The question was at which biaxial strain in the (001) plane the in-plane stress of La4ZnHgSe8 (I-4) reached -1.25 GPa, within 0.10 GPa. It was answered with PET-OMat-S calculations in UPET 0.3.1. Runs were available for -2, -1, +1 and +2 %, and only for these.

The run at +2 % came first and yielded 1.20 GPa. +1 % was run next and gave 0.59 GPa. It lay on the side indicated by physics, since more stretching needs more tensile stress and the value so far had been too high. From the last two runs, a linear estimate placed the target near -2.0 %. Since -2 % was the closest available setting, it was used, giving -1.20 GPa. The result lay within the tolerance of the target, so no further runs were made.

Every run mentioned above appears in the table that follows, ordered as it was carried out.

| strain (%) | in-plane stress (GPa) |
|---|---|
| 2 | 1.20 |
| 1 | 0.59 |
| -2 | -1.20 |